Using MACE-MPA-0 in MACE 0.3.16, we look for the strain along [001] under uniaxial stress that brings the mean nearest-neighbour distance of FeCo3 (Cmmm) to 2.510 Å, within 0.001 Å. The answer has to come from a fixed set of settings, because runs are possible only at 0, +0.75, +1.5 and +2.25 %.

We begin at +2.25 %, which gives 2.496 Å. Our first choice is the setting at one end of the range, and the result is too low. Only one side is left to search. We continue with +1.5 %, which gives 2.500 Å. The last two runs, joined by a straight line, put the target at about -0.37 %. We take 0 % as the nearest setting and find 2.510 Å. The result matches 2.510 Å within the tolerance, which ends the search.

The following table gathers each of these runs in the sequence we performed them.

```
strain (%)  mean nearest-neighbour distance (Å)
2.25                                      2.496
1.5                                       2.500
0                                         2.510
```